## Crystals that contain aluminium: looking for a chosen phonon-limited resistivity at 300 K

The aim is a crystal with a phonon-limited resistivity at 300 K of 4.6 μΩ cm, within 1.0 μΩ cm, chosen from 12 crystals that contain aluminium. Candidates are calculated one by one with PBEsol in the unnamed code.

Earlier calculations give me the Drude plasma energy for each candidate, as follows.

| candidate | Drude plasma energy (eV) |
|---|---|
| Al3Ag (P-6m2) | 8.789 |
| AlCu5 (P-62m) | 7.905 |
| LiAl (Fd-3m) | 3.060 |
| AlCu2 (Cmcm) | 7.809 |
| V2AlC (R3m) | 4.054 |
| AlCuRh (half-Heusler) | 5.375 |
| Al3CoNi2 (P-3m1) | 5.620 |
| V2AlC (R-3m) | 3.807 |
| NbAl3Ni2 (P4/mmm) | 4.877 |
| TaAlCoRh (P4mm) | 5.310 |
| Al2CoAg (Heusler) | 6.013 |
| TiAlCuW (F-43m) | 2.527 |

Within crystals that contain aluminium, earlier results point to a trend: the Drude plasma energy and the phonon-limited resistivity at 300 K mostly move in opposite directions. I choose the next candidate with this in mind. My first choice is TaAlCoRh, with a result of 18.3 μΩ cm. The result is too high. The next candidate should have a higher Drude plasma energy, so I take Al2CoAg, with 6.013 eV, and obtain 14.3 μΩ cm. Drawing a straight line through the two latest points, I expect the target at a Drude plasma energy of about 7.718 eV. I take AlCu2, at 7.809 eV, the nearest one left, and obtain 4.7 μΩ cm. That is within the tolerance, so this is the crystal I was looking for.